Using VASP 6.6.1 with r2SCAN, runs at several values of the biaxial strain in the (0001) plane are made until the Fermi velocity of Ru (hcp) is within 0.02 ×10⁵ m/s of 6.92 ×10⁵ m/s. Runs are available only at the following settings: 0, +0.75, +1.5 and +2.25 %.

Starting at 0 %, the calculation gives 7.12 ×10⁵ m/s. A first run at the edge of the range gave too high a value. There is nothing further out to try, so the search moves inward to +1.5 %, which yields 6.95 ×10⁵ m/s.

The last step went the right way but not far enough, so the next run goes further, to +2.25 %. It gives 6.86 ×10⁵ m/s. Here the search runs out of settings. The result for +1.5 % and the result for +2.25 % sit on either side of 6.92 ×10⁵ m/s, but neither is within the tolerance. Of the two, +1.5 % comes closest with 6.95 ×10⁵ m/s. Joining the two results with a straight line reaches 6.92 ×10⁵ m/s near +1.75 %.